## Selecting from crystals that contain lead by band gap

Among 10 crystals that contain lead, one with a band gap of 2.67 eV, within 0.10 eV, is sought. The band gap is obtained with WC in SIESTA, one candidate per run. Earlier calculations provide the formation energy of all candidates. They are collected in the table below.

| candidate | structure | formation energy (eV/atom) |
|---|---|---|
| Ba2TiPbO6 | P4/mmm | −2.56 |
| Ba3Ti2PbO9 | Cmmm | −2.90 |
| Sn3PbTe4 | Pm-3m | −0.33 |
| SrZr2PbO6 | I-42m | −3.07 |
| Ge2Pb5C3 | P3m1 | 1.12 |
| GePbSeS | Pmm2 | −0.40 |
| Pb3Te2Se | I4/mmm | −0.45 |
| TaGePbBiO6 | F-43m | −1.50 |
| SiSnPb2 | P3m1 | 0.38 |
| Pb3Te2S | P-3m1 | −0.47 |

The candidates are crystals that contain lead. For such crystals that contain lead, earlier results link a higher formation energy with a smaller band gap in most cases. The choice relies on this link. Starting with GePbSeS, the result is 0.00 eV. Since the value is below the target, a crystal with a lower formation energy is chosen next. This is SrZr2PbO6 (−3.07 eV/atom), which gives 3.31 eV. Joining the two most recent results by a straight line indicates a formation energy of about −2.55 eV/atom. Among those left, Ba2TiPbO6 (−2.56 eV/atom) lies nearest and gives 0.38 eV. Fitting a straight line to the last two points gives a target formation energy near −2.96 eV/atom. Ba3Ti2PbO9, with −2.90 eV/atom, is the nearest candidate left and gives 1.10 eV. The search ends without a match. Judging from the results so far and the rule guiding the search, the wanted crystal should have a formation energy between −3.07 eV/atom and −2.90 eV/atom, but none of the remaining candidates falls in that range. The closest result was that of SrZr2PbO6, at 3.31 eV.